Which strain along [0001] under uniaxial stress gives Rb3BrCl2 (P-6m2) a band gap of 4.175 eV, within 0.010 eV? Runs with PBE in VASP 6.6.1 are used to find it. Runs are available only at -2.4, -1.2, 0, +1.2 and +2.4 %.

The first run, at -1.2 %, gives 4.276 eV. This lies above the target. A single run cannot show the trend, so the next run is at 0 %. The result is 4.226 eV.

From a straight line through the last two runs, the target lies at about +1.2 %. At +1.2 %, the nearest setting, the result is 4.174 eV. The search finished after three runs. The last result is within the tolerance.